The pressure at which SnTeS (P3m1) reaches a target volume per atom

The task is to set the pressure so that the volume per atom of SnTeS (P3m1) is 23.33 Å³, give or take 0.10 Å³. We use PBE+D3(BJ) calculations in Quantum ESPRESSO 7.5. The runs are limited to 0, 2, 4 and 6 GPa.

We start at 0 GPa. The result is 26.05 Å³. The value so far is too high. We know that pressure lowers the volume per atom. So the next run used 2 GPa. It gave 24.84 Å³.

From the last two runs, a straight line puts the target near 4.5 GPa. We use 4 GPa, which is nearest. This gives 24.02 Å³. We draw a straight line through the last two results. It meets the target at about 5.7 GPa. So we run at 6 GPa, the closest available setting, and get 23.35 Å³. So the target of 23.33 Å³ is met within the tolerance. It took four runs.

Every run from the steps above appears in the table below, with the first run at the top.

| pressure (GPa) | volume per atom (Å³) |
|---|---|
| 0 | 26.05 |
| 2 | 24.84 |
| 4 | 24.02 |
| 6 | 23.35 |